## Searching crystals of space group Pmmn for a target Debye temperature

In this example we had 13 crystals of space group Pmmn and wanted to find one with a Debye temperature of 210 K, within 20 K. We calculated the Debye temperature with MACE-MPA-0 in MACE 0.3.16, one candidate at a time.

The following table shows the mean nearest-neighbour distance for each candidate, taken from earlier calculations.

\begin{tabular}{lr}
\hline
candidate & mean nearest-neighbour distance (Å) \\
\hline
RbNaO2 & 2.0935 \\
TiSiGe2O8 & 1.8464 \\
ZrNbC2 & 2.2752 \\
Gd4BiSbO4 & 2.5180 \\
Cs3CuGe4 & 2.9619 \\
FePd3 & 2.7225 \\
Li6BiSb & 2.8510 \\
LiSbSe2 & 2.7611 \\
SiGeSn2O8 & 1.8781 \\
Ru3Sb & 2.7350 \\
SiGe2SnO8 & 1.8642 \\
InAu2Sb & 2.8489 \\
Zr2HfN3 & 2.2670 \\
\hline
\end{tabular}

Among crystals of space group Pmmn, a larger mean nearest-neighbour distance had mostly gone together with a lower Debye temperature in earlier results. This pattern helped us decide which candidate to try.

We began with Zr2HfN3 and obtained a Debye temperature of 538 K. This was too high, so next we chose a crystal with a larger mean nearest-neighbour distance: InAu2Sb, whose mean nearest-neighbour distance is 2.8489 Å. It gave 135 K. A straight line through the last two results put the target at a mean nearest-neighbour distance of about 2.7406 Å. Of the candidates left, Ru3Sb came nearest (2.7350 Å), and it gave 328 K. A straight line through the last two results gave about 2.8046 Å for the mean nearest-neighbour distance we needed. The closest candidate still available was LiSbSe2, at 2.7611 Å, and it gave 220 K. LiSbSe2 met the target with 220 K. This took four runs in total.